**Screening crystals of space group F-43m that contain oxygen for a target density**

In this protocol the density of 14 crystals of space group F-43m that contain oxygen is calculated one crystal after the other with SevenNet-0 in SevenNet 0.13.0 until one of them reaches 6.2 g/cm³ within 0.2 g/cm³. The candidates are listed below together with their mean atomic mass, which is known beforehand.

```
candidate   mean atomic mass (u)
HfSiO4                        45
CaLaTiAlO6                    35
SiPbO4                        50
KEuHfNbO6                     56
LaScTiSnO6                    45
LiInIr4O8                     73
CaTiSnPbO6                    51
BaSrDyNbO6                    58
MgAl4CdO8                     27
SrZrHfPbO6                    66
ZrHfSnPbO6                    69
LaTiAlSnO6                    43
CsClO4                        39
MgZnGa4O8                     35
```

For crystals of space group F-43m that contain oxygen, earlier results indicate that a higher mean atomic mass mostly comes with a higher density, so the next candidate is picked accordingly. As the first candidate we take CsClO4. Its density comes out at 3.0 g/cm³. Since the result lies below the target, we turn to a crystal with a higher mean atomic mass, namely SrZrHfPbO6 at 66 u. It gives 7.5 g/cm³. By a straight line through the last two results, the target lies near a mean atomic mass of 58 u. BaSrDyNbO6 comes closest among the rest (58 u) and gives 6.2 g/cm³. That agrees with the target of 6.2 g/cm³ closely enough, so this is the crystal in question, and the search stops.